The aim is to find the strain along [100] under uniaxial stress at which Ta2W3 (Fmmm) has a density of 17.94 g/cm³ (tolerance 0.01 g/cm³). Calculations were run with PET-OMat-S in UPET. The available settings are limited to -2, -1, 0, +1 and +2 %.

At -1 %, the starting point, the result is 18.00 g/cm³.

It is known that stretching a crystal usually lowers its density. As the value at this point was too high, 0 % was chosen next and returned 17.94 g/cm³. As this is close enough to the target of 17.94 g/cm³, no further runs were needed.